**Searching crystals of space group R3 for a wanted minimum direct gap**

We have 12 crystals of space group R3. We want one with a minimum direct gap of 5.36 eV, give or take 0.20 eV. Each candidate is calculated in turn with GLLB-SC in GPAW 26.7.0. Before these calculations, all structures had been relaxed with PBE. The mean atomic mass is available for all candidates:

<table>
<tr><th>candidate</th><th>mean atomic mass (u)</th></tr>
<tr><td>ZnSn5Se6</td><td>94</td></tr>
<tr><td>Li2TaVO6</td><td>34</td></tr>
<tr><td>GaIn2BiSe6</td><td>98</td></tr>
<tr><td>Na2TiWO6</td><td>37</td></tr>
<tr><td>Li2HfWO6</td><td>47</td></tr>
<tr><td>ZnCdSn2O6</td><td>51</td></tr>
<tr><td>AlIn3O6</td><td>47</td></tr>
<tr><td>AlGa2InO6</td><td>38</td></tr>
<tr><td>MgTi2ZnO6</td><td>28</td></tr>
<tr><td>Li2GeTeO6</td><td>31</td></tr>
<tr><td>AlB5N6</td><td>14</td></tr>
<tr><td>ZnCd5Se6</td><td>92</td></tr>
</table>

Among crystals of space group R3, a higher mean atomic mass mostly goes with a smaller minimum direct gap. Earlier results show this. It guides which candidate to try next.

Starting with ZnCd5Se6, we obtain 1.43 eV. The last result is too low. So the next candidate has a lower mean atomic mass: Na2TiWO6, at 37 u. It gives 4.11 eV. The result is too low. AlB5N6 has a lower mean atomic mass, namely 14 u. It comes out at 8.32 eV. Drawing a straight line through the last two results gives about 30 u for the mean atomic mass. Of those left, Li2GeTeO6 (31 u) is nearest: 3.52 eV. Linear estimate from the last two results: mean atomic mass about 24 u. Closest remaining candidate MgTi2ZnO6 (28 u) gives 5.47 eV. MgTi2ZnO6 meets the target, with 5.47 eV. The search took five runs.